The question here is which biaxial strain in the (001) plane brings the density of GaRu (CsCl type) to 9.90 g/cm³, within 0.01 g/cm³. I ran optB88-vdW in CP2K 2026.2 to find it. The available runs cover -1.5, -0.75, 0, +0.75 and +1.5 % and nothing in between.

I start at 0 % and get 10.05 g/cm³. At this point the value was too high, and it is known that stretching a crystal usually lowers its density. Following that, I tried +0.75 %, which gave 9.97 g/cm³. The linear estimate from the last two points is +1.41 %. I take +1.5 % as the nearest available setting. It gives 9.90 g/cm³. This result meets the target within the tolerance, and three runs were enough.

I list the runs below in the same order as I carried them out.

```
strain (%)	density (g/cm³)
0	10.05
0.75	9.97
1.5	9.90
```